**ZnSiN2 (P3m1): band gap as a function of biaxial strain in the (0001) plane**

Which biaxial strain in the (0001) plane gives ZnSiN2 (P3m1) a band gap of 0.61 eV? The tolerance is 0.02 eV. Runs with PBEsol in VASP settle this. Each run must use one of the settings 0, +1.2, +2.4 and +3.6 %.

Starting at +2.4 % gives a value of 0.50 eV.
This falls short of the target. A second setting is tried to see the trend. At 0 % the result is 0.72 eV.
A straight line through the two latest points reaches the target at roughly +1.2 %. The setting +1.2 % comes closest. The run there gives 0.61 eV.
This value counts as a match for the target of 0.61 eV. The search ends here.

The runs are summarized below. The rows follow the sequence of calculations.

\begin{tabular}{lr}
\hline
strain (\%) & band gap (eV) \\
\hline
2.4 & 0.50 \\
0 & 0.72 \\
1.2 & 0.61 \\
\hline
\end{tabular}